We want the strain along [010] under uniaxial stress at which SiGeSn2O8 (Cmmm) has a band gap of 1.356 eV, give or take 0.006 eV. To find it we run PBEsol calculations with VASP 6.6.1. We're limited here, because the only settings available for a run are -0.75, 0, +0.75 and +1.5 %.

The first run is at 0 %, and it comes out at 1.397 eV. We're too high, and we need a second point to see the trend, so we run at +1.5 %. The result is 1.312 eV. Drawing a straight line through the last two points puts the target near +0.72 %, so we go to +0.75 %, the closest available setting, and get 1.355 eV. That is within the tolerance of the target, so the search stops here.